**Searching crystals of space group I4/m for a target density**

The aim is to find, among 9 crystals of space group I4/m, one with a density of 5.828 g/cm³ to within 0.200 g/cm³. I compute the density for one candidate at a time using PBEsol in VASP.

The mean atomic mass is already known for every candidate and is listed below.

```
candidate	mean atomic mass (u)
Ca2SnPbO6	50.2
Ba2SnPbO6	69.7
Sr2TiRuO6	42.0
NiPt4	167.8
Sr2SnPbO6	59.7
Sr2CoWO6	51.4
NiRu4Si10	49.6
Ba2WPbO6	76.2
TiTaPb2O6	73.9
```

Among crystals of space group I4/m, a higher mean atomic mass has mostly gone with a higher density in earlier results, and I rely on this to choose among the candidates.

1. Ca2SnPbO6 is calculated first and gives 6.273 g/cm³.
2. With the result above the target, I move to NiRu4Si10, whose mean atomic mass of 49.6 u is lower. The calculation gives 5.927 g/cm³.

I therefore take this crystal as the one I was looking for, since its result meets the target within the tolerance. In total I made two runs.